At which pressure does BeSe (zinc blende) have an elastic constant C44 of 79.41 GPa? Tolerance 0.60 GPa. Runs use PBEsol in VASP. Settings are limited to 0, 4, 8 and 12 GPa. Other values cannot be run.

Run 1, at 0 GPa, gives 66.92 GPa. The value from the first run was too low. That run was already at an end of the available settings. So the search moves to the one side left. Next is 8 GPa, with 76.21 GPa. From a straight line through the last two results: about 10.8 GPa. Nearest setting, 12 GPa, gives 79.47 GPa. That is within the tolerance. We stop here.

Table of runs, in order:

| pressure (GPa) | C44 (GPa) |
|---|---|
| 0 | 66.92 |
| 8 | 76.21 |
| 12 | 79.47 |